### Searching crystals of three elements for a target band gap

The task is to find, among 14 crystals of three elements, one with a band gap of 1.145 eV, to within 0.070 eV. Each candidate is calculated separately with HSE03 in VASP. Before these calculations, the structures had been relaxed with another method, r2SCAN.

Each candidate's mean atomic mass is known from the start and appears in the following table.

```
candidate           mean atomic mass (u)
GaInSe2 (R-3m)                      85.6
Al2GaSb3 (Cc)                       81.5
Mg2Cd3O5 (Imm2)                     46.6
MgSnN2 (P3m1)                       42.8
Zn2SeS (R3m)                        60.4
ZrPdSi (Pnma)                       75.2
Li2AgBi (F-43m)                     82.7
MgBi2O6 (P4_2/mnm)                  59.8
In2SbP (P3m1)                       95.6
Sc4AsN3 (Cm)                        37.1
Nb6AlSn (Pm-3)                      87.9
ZrPtSi (Pnma)                      104.8
Ga4SbAs3 (Pmm2)                     78.2
ZnSnN2 (Pna2_1)                     53.0
```

Within crystals of three elements, the band gap has mostly been smaller where the mean atomic mass is higher, according to earlier results. This rule, limited to crystals of three elements, steers the choice of candidates. First calculated is MgBi2O6, and the result is 0.821 eV. That is too low, so the next candidate has a lower mean atomic mass: ZnSnN2, with 53.0 u. It gives 1.147 eV. The search ends with this crystal, after two runs.